**Finding a crystal with a given c-axis product of resistivity and mean free path among crystals of space group P4/mmm that contain palladium**

Among 8 crystals of space group P4/mmm that contain palladium, we looked for a crystal whose c-axis product of resistivity and mean free path came to 12.8 ×10⁻¹⁶ Ω m², to within 0.2 ×10⁻¹⁶ Ω m², running r2SCAN in the unnamed code for one candidate at a time.

Here is the Fermi velocity for each candidate, as known from earlier calculations.

| candidate | mean Fermi velocity (×10⁵ m/s) |
|---|---|
| La2CuPd | 4.401 |
| ZnPd | 11.175 |
| Pd2SiGe | 7.300 |
| In2Pd | 10.318 |
| InCuPd2 | 6.696 |
| AlCuPd2 | 7.236 |
| Zn2CuPd | 9.107 |
| InAu2Pd | 7.495 |

Earlier work on crystals of space group P4/mmm that contain palladium had shown that a higher Fermi velocity mostly meant a smaller c-axis product of resistivity and mean free path, so we chose accordingly. The search began with InAu2Pd, at 9.9 ×10⁻¹⁶ Ω m². With the result below the target, we chose La2CuPd, which had a lower Fermi velocity at 4.401 ×10⁵ m/s, and got 12.7 ×10⁻¹⁶ Ω m². That result met the target, and we were done after two runs.